Biaxial strain in the (001) plane as a means of fixing the density of TaNbAl2O8 (Cm)

The question is at which biaxial strain in the (001) plane the density of TaNbAl2O8 (Cm) comes to 5.214 g/cm³ to within 0.005 g/cm³. It is answered by calculations with PBE in VASP. No setting other than -3, -2, -1 and 0 % can be used in the runs.

The first run is made at 0 % and gives 5.145 g/cm³. At this stage the result is too low, and stretching a crystal usually lowers its density. Setting -2 % is therefore run next. It gives 5.215 g/cm³. At -2 %, with 5.215 g/cm³, the target is met. The search took two runs. Exactly 5.214 g/cm³ would, by interpolation, correspond to about -1.97 %.